For Cd4TeSe3 (Cm), we search for the share of Cd replaced by Sb that gives a lattice parameter b of 4.534 Å, with a tolerance of 0.010 Å. The calculations use PET-OMat-S in UPET. The available settings are 0, 6.25, 12.5 and 25 %. Nothing in between can be computed.

The first run, at 25 %, gives 4.696 Å. The first run used the setting at one end of the range, and its result was already too high. That leaves only the settings on one side, so the next run uses 6.25 %, which gives 4.490 Å. Drawing a straight line through the last two results, the target lies near 10.3 %. The nearest available setting, 12.5 %, gives 4.529 Å. That falls within the tolerance, so the search is finished.